Among 11 crystals of space group P4mm, one with a mean nearest-neighbour distance of 2.135 Å within 0.030 Å is sought. Candidates are calculated one after another using PBE in VASP 6.6.1. The table below lists the candidates together with their known mean atomic mass.

```
candidate    mean atomic mass (u)
Zn3Pb3Se4S2                   100
TiSnPb2O6                      68
CoPO3                          28
ZrNbCN                         53
CoSbO3                         46
HgSn2N2                        93
MnFeNi9Pd                      62
ScAlIn2N4                      45
ZrHfPt6B                      161
CoAsO3                         36
MnPdPt2                       138
```

For crystals of space group P4mm, previous results show a larger mean nearest-neighbour distance in most cases where the mean atomic mass is higher. This relation directs the search. MnFeNi9Pd is taken first and gives 2.505 Å. The value lies above the target. The search therefore moves to CoPO3, with a lower mean atomic mass of 28 u, and obtains 1.865 Å. Following a straight line through the two most recent results leads to a mean atomic mass near 42 u. The next candidate is therefore ScAlIn2N4, at 45 u, giving 2.130 Å. This crystal is therefore the one sought, and the search ends.